We look for the biaxial strain in the (001) plane that gives SiGeO4 (I4_1md) a density of 5.235 g/cm³, within 0.020 g/cm³. Each run is an r2SCAN calculation in the unnamed code. Runs were possible at a fixed set of settings only. These were -3, -1.5, 0, +1.5 and +3 %.

The search begins at 0 %, with a result of 5.336 g/cm³. It is known that stretching a crystal usually lowers its density. With the value too high, the search turns to +3 %. The result there is 5.106 g/cm³. Fitting a straight line to the last two runs gives about +1.3 %. So the next run is at +1.5 %. It gives 5.221 g/cm³. The target is reached, and the search ends after three runs.